Screening arsenic-doped crystals that contain phosphorus by substitution energy

Which of 9 arsenic-doped crystals that contain phosphorus has a substitution energy of 0.939 eV, within 0.040 eV? The substitution energy is calculated for one candidate at a time, with PBE in VASP. Below is the distance to the site's neighbours of each candidate, taken from earlier calculations.

| candidate | crystal structure | defect | mean distance to neighbours (Å) |
|---|---|---|---|
| AlIn2P3 | P3m1 | As-doped, cell of 24 atoms | 2.61 |
| Zr2Ge2PCl | P4mm | As-doped, cell of 24 atoms | 2.76 |
| Al3In3Sb4P2 | P3m1 | As-doped, cell of 36 atoms | 2.70 |
| AlP | zinc blende | As-doped, cell of 54 atoms | 2.45 |
| LiPSe2 | Cc | As-doped, +2.4% biaxial strain in the (100) plane, cell of 32 atoms | 2.35 |
| InP | zinc blende | As-doped, cell of 32 atoms | 2.65 |
| MgCdPI | P3m1 | As-doped, −1% biaxial strain in the (0001) plane, cell of 36 atoms | 2.57 |
| Mg3P2 | Ia-3 | As-doped, cell of 40 atoms | 2.65 |
| BP | wurtzite | As-doped, cell of 36 atoms | 2.05 |

A rule from earlier results applies to arsenic-doped crystals that contain phosphorus. Those with a larger distance to the site's neighbours mostly have a lower substitution energy. So the distance to the site's neighbours guides the choice.

Candidate one is As-doped AlIn2P3. Its calculated substitution energy is 0.123 eV.

Below target, so the search turns to a smaller distance to the site's neighbours. As-doped BP has 2.05 Å and gives 0.912 eV.

This is within the tolerance. It is the crystal we were looking for.